A target Fermi velocity among crystals of space group P3m1

We searched 12 crystals of space group P3m1 for a Fermi velocity of 4.6 ×10⁵ m/s (tolerance 0.3 ×10⁵ m/s), calculating one candidate after another with LDA in GPAW 26.7.0. Before the calculations, the structures were relaxed using r2SCAN.

The mean atomic mass is already known for each candidate:

| candidate | mean atomic mass (u) |
|---|---|
| InBSb2 | 92 |
| IrPbAsP | 126 |
| AlWN2 | 60 |
| CuAgAuSn | 122 |
| TaWC2 | 97 |
| InAu2Pd | 154 |
| InAgSn | 114 |
| HfTiCN | 63 |
| InAuSb2 | 139 |
| NbAlN2 | 37 |
| AgSn | 113 |
| CoPtMo2 | 111 |

For crystals of space group P3m1, earlier results show that a higher mean atomic mass mostly goes with a higher Fermi velocity. The choice of candidate follows this.

The search starts with NbAlN2, giving 3.0 ×10⁵ m/s. Since the value falls short, we chose AlWN2, with a higher mean atomic mass of 60 u, and obtained 2.4 ×10⁵ m/s. With AlWN2 the result drifted away from the target, against expectation from the mean atomic mass. So the mean atomic mass is not all that counts, and we went on. Since the value falls short, we chose InBSb2, with a higher mean atomic mass of 92 u, and obtained 4.5 ×10⁵ m/s. This meets the target of 4.6 ×10⁵ m/s, so it is the crystal in question.